The aim was to find the biaxial strain in the (010) plane that brings the density of BaBiO3 (C2/m) to 7.73 g/cm³, within 0.02 g/cm³. I calculated it with r2SCAN in VASP. Calculations are possible at -2.4, -1.2, 0, +1.2 and +2.4 % only, and at no other setting.

The first run, at 0 %, gives 7.88 g/cm³. The current value is too high. From physics, stretching a crystal usually lowers its density. The next setting is therefore +2.4 %, and there the value is 7.66 g/cm³. The linear estimate from the last two runs is about +1.6 %. I used +1.2 %, the nearest setting available, and it gives 7.77 g/cm³. No available setting meets the target. The results for the neighbouring settings +1.2 % and +2.4 % enclose 7.73 g/cm³, yet both fall outside the tolerance. I list +1.2 % as the closest, with 7.77 g/cm³, and linear interpolation between the two gives about +1.6 %.

The runs described above are listed below in chronological order.

\begin{tabular}{lr}
\hline
strain (\%) & density (g/cm³) \\
\hline
0 & 7.88 \\
2.4 & 7.66 \\
1.2 & 7.77 \\
\hline
\end{tabular}